We look for the share of Zr replaced by Ti that brings the lattice parameter a of LiZr (P4/nmm) to 2.83 Å within 0.01 Å, using PW91 in SIESTA. The set of possible settings consists of 0, 25, 50, 75 and 100 % and nothing in between.

At 50 %, the first calculation yields 2.98 Å.

The result lies above the target. To find the direction, we run at 0 %, which yields 3.08 Å.

The last step went the wrong way, so we try 75 %, on the other side. It gives 2.92 Å.

The last step went the right way but not far enough, so we go on to 100 %. It gives 2.83 Å.

This matches the target 2.83 Å within the tolerance, so no further run is needed. The search uses four runs.